Among 12 crystals that contain molybdenum, we look for one whose mean nearest-neighbour distance is 2.7667 Å, give or take 0.0300 Å, using MACE-MPA-0 in MACE to calculate one candidate after another.

The mean atomic masses of all candidates are known from the start:

| candidate | structure | mean atomic mass (u) |
|---|---|---|
| TiAl4Mo | Amm2 | 42 |
| IrMo | R-3m | 144 |
| TaCrMo2N4 | P-6m2 | 60 |
| HfMoO5 | I4mm | 51 |
| TiMoC | R3m | 52 |
| Ag2ReMoO6 | R-3 | 59 |
| TaNb2Co8Mo | R3m | 78 |
| ReMoO5 | Cc | 52 |
| NbMo | I4_1/amd | 94 |
| TaW2MoN4 | P-3m1 | 88 |
| MoO3 | ReO3 type | 36 |
| PtMoSi | half-Heusler | 106 |

Earlier results for crystals that contain molybdenum show that those with a higher mean atomic mass mostly have a larger mean nearest-neighbour distance. This guides the choice of the next candidate.

1. Calculated first, ReMoO5 yields a mean nearest-neighbour distance of 1.8971 Å.
2. The value is below the target, so the next choice is IrMo, with a higher mean atomic mass of 144 u, and it gives 2.7609 Å.

That matches the target of 2.7667 Å within the tolerance, so the search ends with this crystal.